To find the share of Pb replaced by Mg at which PbSe (rock salt) attains a mean nearest-neighbour distance of 2.8634 Å, within 0.0200 Å, we performed a series of PET-OMat-S calculations with UPET 0.3.1. Since runs are possible only at 0, 25, 50, 75 and 100 %, the answer is restricted to these values.

We began at 100 %, where the calculation yields 2.7536 Å.

The opening run used an extreme setting and fell short of the target. This left settings on only one side to test, so 75 % was tried next and yielded 2.8748 Å.

This is close enough to the target of 2.8634 Å to fall within the tolerance, which ended the search.